**Finding the share of Ga replaced by Al for a set volume per atom in Ga2O3 (C2/m)**

At which share of Ga replaced by Al does the volume per atom of Ga2O3 (C2/m) come to 10.36 Å³, within 0.06 Å³? Calculations with MACE-MPA-0 in MACE answer this. Only the settings 0, 25, 50, 75 and 100 % are available for this search.

The initial setting is 0 %, and the result is 10.93 Å³. The first result, from a setting at the end of the range, lies above the target. The remaining settings all lie on one side, and the search picks 50 % from them. This run returns 10.39 Å³. With this result inside the tolerance, the search concludes after two runs.